Target: an electron affinity of 2.4 eV ± 0.1 eV. Candidates: 10 films that contain iodine. Method: HSE06, VASP 6.6.1, one candidate per run. Before these calculations, all structures were relaxed with PBE.

Earlier calculations give the following values of band gap for the candidates.

\begin{tabular}{lrrr}
\hline
candidate & crystal structure & film & band gap (eV) \\
\hline
Li2ICl(11-20) & R-3m & 10.0 Å & 4.553 \\
CsI(110) & CsCl type & 16.5 Å & 4.282 \\
Mg2AsI(11-20) & R3m & 4.4 Å & 2.567 \\
CsI3(001) & Pnma & 5.2 Å & 3.032 \\
Li2HIO(001) & Pnma & 13.2 Å & 4.768 \\
CsRbI2(11-20) & – & 11 Å, Rb at the surface & 4.363 \\
Cu2HgI4(101) & I-42m & 16.7 Å & 1.916 \\
TlI(001) & rock salt & 7.1 Å & 3.539 \\
CuI(10-10) & wurtzite & 14.9 Å & 2.783 \\
BiSeI(010) & Pnma & 8.4 Å & 2.640 \\
\hline
\end{tabular}

Within films that contain iodine, the band gap and the electron affinity have so far tended to move in opposite directions, those with a larger band gap mostly having a smaller electron affinity. This informs the selection.

Li2ICl(11-20) is calculated first, giving an electron affinity of 1.9 eV. Below target. Next: CsI(110), smaller band gap (4.282 eV). Result: 1.4 eV. CsI(110) does not follow the working rule: its result lies further from the target. The band gap cannot be the whole story, so the search proceeds. Since the value lies below the target, CsI3(001) is chosen for its smaller band gap of 3.032 eV. Its result is 3.8 eV. The last two results, taken on a straight line, point to a band gap of about 3.761 eV. The next candidate is therefore TlI(001) (3.539 eV), giving 2.4 eV. This crystal meets the target of 2.4 eV, which concludes the search after four runs.